We want the biaxial strain in the (110) plane at which BaZrO3 (cubic perovskite) has a band gap of 2.943 eV. A tolerance of 0.020 eV is allowed. The runs use PBE in Quantum ESPRESSO 7.5. The available settings are 0, +0.8, +1.6 and +2.4 %. No other values can be run.

The first run is at 0 %. It gives 3.169 eV. The first run used the setting at one end of the range, and its value came out too high. Only settings on one side remain, so +0.8 % is next. It gives 3.081 eV.

From the last two runs, a linear estimate gives about +2.05 %. The closest setting we can use is +2.4 %. This gives 2.894 eV. Between +0.8 % and +2.4 % the value passes the target. The next run, at +1.6 %, gives 2.990 eV. Result: no setting works. +1.6 % and +2.4 % sit next to each other and bracket 2.943 eV. Neither is close enough. The nearest is +1.6 % at 2.990 eV. Interpolating linearly between them gives about +1.99 %.